Using VASP with revTPSS, I determine at which pressure the density of Ru (hcp) is 12.65 g/cm³, to within 0.03 g/cm³. My calculations are restricted to the settings 0, 2, 4 and 8 GPa, so I cannot evaluate any value in between.

I start at 0 GPa. The result is 12.46 g/cm³. The result so far is too low. Since pressure raises the density, I move to 2 GPa, which gives 12.53 g/cm³.

I estimate the target at about 5.4 GPa with a straight line through the previous two runs. Running at 4 GPa, the nearest setting, I obtain 12.60 g/cm³. The direction was right, but the step too short. At 8 GPa, further on, the result is 12.73 g/cm³. I stop here with no setting inside the tolerance. The results for the adjacent settings 4 GPa and 8 GPa lie on either side of 12.65 g/cm³. Of these, 4 GPa comes closer, at 12.60 g/cm³. Interpolating linearly between them, I would expect the target at about 5.5 GPa.